A target volume per atom of 21.113 Å³ for Ca3NCl3 (Pm-3m), within 0.040 Å³, is approached by varying the pressure, with each run computed using PET-MAD-S 1.6+D3(BJ) in UPET 0.3.1. No settings other than 0, 0.5, 1 and 2 GPa were available for the calculations.

The search is started at 0 GPa, where 21.831 Å³ is obtained. Because pressure lowers the volume per atom and the current value was too high, 1 GPa was chosen for the next run, giving 21.462 Å³. The target is estimated at roughly 1.95 GPa by a straight line through the last two points. The calculation is performed at the nearest available setting, 2 GPa, giving 21.125 Å³. The tolerance is therefore satisfied, and the search was completed after three runs.